For Si7C (P3m1), we look for the strain along [11-20] under uniaxial stress at which the uniaxial stress comes to −2.3 GPa, within 0.2 GPa. Each run is a calculation with PET-MAD-S 1.6 in UPET. Calculations are available only at the following settings: -1.6, -0.8, +0.8 and +1.6 %.

The first run, at +1.6 %, gives 2.3 GPa. The value so far is too high. Since more stretching needs more tensile stress, the next setting should lie on the side this indicates, so we try +0.8 %. It gives 1.2 GPa. A linear estimate from the last two runs puts the target at about −1.75 %. The nearest setting we can use is −1.6 %, and it gives −2.4 GPa. The search therefore ends after three runs, since the result is within the tolerance.